**Films that contain zirconium: screening for a target surface energy**

The task is to find which of 12 films that contain zirconium has a surface energy of 0.9 J/m², within 0.1 J/m². The surface energy is calculated for one candidate at a time with r2SCAN+D3(BJ) in the unnamed plane-wave code. From previous calculations, the following values of the mean nearest-neighbour distance are known for the candidates.

```
candidate      crystal structure    film  mean nearest-neighbour distance (Å)
ZrHfO4(100)                 Pmmn   7.2 Å                               2.0126
ZrO2(101)               P4_2/nmc   8.8 Å                               2.0693
ZrTiSi2(010)              Pmn2_1  20.1 Å                               2.5074
Zr3Si(100)                P4_2/n  10.9 Å                               2.7408
LiZrTa(10-10)           P6_3/mmc  16.5 Å                               2.6361
ZrAl3(100)                I4/mmm   8.0 Å                               2.8119
ZrSO(100)                 P4/nmm  19.9 Å                               2.3317
Zr4AgAu(110)              P4/mmm   4.6 Å                               2.8375
Zr3O2(10-11)                R-3c  11.5 Å                               2.1935
Zr2SiGe(100)              Pmn2_1   7.6 Å                               2.5841
ScZrTaO6(100)             P4_2nm   9.6 Å                               1.9544
ZrTiO4(100)                 Pmma   3.9 Å                               1.8955
```

Earlier results for films that contain zirconium show that those with a larger mean nearest-neighbour distance mostly have a higher surface energy. This trend guides the choice of candidates here. First, LiZrTa(10-10) was calculated, giving 1.6 J/m². The value lies above the target. The next calculation was for Zr3O2(10-11), which has a smaller mean nearest-neighbour distance (2.1935 Å), and the result was 2.1 J/m². The result for Zr3O2(10-11) moved away from the target, contrary to the rule of thumb. The mean nearest-neighbour distance is evidently not the sole factor. The search continues. As the value is too high, the search moved to a smaller mean nearest-neighbour distance, choosing ZrTiO4(100) (1.8955 Å). The calculation gave 0.9 J/m². The result matches the target of 0.9 J/m², so this is the crystal that was looked for. The search took three runs.